The question considered here is which biaxial strain in the (0001) plane gives Al (P6_3/mmc) a volume per atom of 16.93 Å³, to within 0.03 Å³. It is answered with revPBE calculations carried out in SIESTA 5.4.2. The set of settings at which calculations were possible is limited to 0, +1, +2 and +3 %.

A first run is made at 0 %, giving 16.39 Å³. The value obtained so far is too low. Since stretching a crystal usually gives it more volume, the next run uses +1 %, which gives 16.65 Å³. A straight line through the preceding two runs meets the target at approximately +2.1 %. Since +2 % is the nearest setting available, the calculation is made there, giving 16.85 Å³. The change was in the right direction but insufficient. Continuing in the same direction, a calculation at +3 % gives 16.93 Å³. The calculation at +3 %, giving 16.93 Å³, meets the target, and no further runs are required.

All of the calculations mentioned in the preceding paragraphs are summarised below in chronological order.

```
strain (%)  volume per atom (Å³)
0                          16.39
1                          16.65
2                          16.85
3                          16.93
```